# Matching a desired electron affinity within a set of films that contain bromine

The question here is which of 15 films that contain bromine has an electron affinity of 3.3 eV, to within 0.1 eV. I calculated the electron affinity of the candidates one after another with PBEsol, using VASP. The band gap of every candidate is known from earlier calculations and is given in the following table.

| candidate | crystal structure | film | band gap (eV) |
|---|---|---|---|
| PbBr2(100) | rutile | 7.0 Å | 2.94 |
| Ag5Br2Cl3(100) | Immm | 5.9 Å | 0.54 |
| K2SBr2O5(11-20) | – | 12 Å, S at the surface | 3.14 |
| TlBr(110) | rock salt | 13.9 Å | 2.33 |
| LiAg2BrCl2(11-20) | P3m1 | 5.8 Å | 2.08 |
| LiSbBr2F2(100) | Pmn2_1 | 3.9 Å | 3.02 |
| CdSbS2Br(010) | C2/m | 7.8 Å | 1.80 |
| MnSbS2Br(010) | C2/m | 7.6 Å | 0.70 |
| Rb2Ag5Br7(110) | – | 14 Å, Rb at the surface | 0.85 |
| CsCdBr3(10-10) | P6_3/mmc | 6.6 Å | 3.21 |
| CsBrF6(11-20) | R-3 | 4.0 Å | 3.70 |
| Ag2IBr(11-20) | R3m | 8.9 Å | 1.70 |
| Li2Ag2BrCl3(11-20) | R3m | 9.5 Å | 2.31 |
| Na2BrCl(110) | P4/mmm | 14.4 Å | 4.56 |
| Cs2SnI4Br2(110) | Imm2 | 6.6 Å | 0.78 |

Among films that contain bromine, a larger band gap has in earlier calculations mostly gone together with a smaller electron affinity, and I relied on this to choose the next candidate. The first candidate was Na2BrCl(110), for which I obtained an electron affinity of 2.0 eV. Since the result is below the target, the next candidate was K2SBr2O5(11-20), with a smaller band gap of 3.14 eV. This gave 3.3 eV. This matches the target of 3.3 eV within the tolerance, so the search ended here after two runs.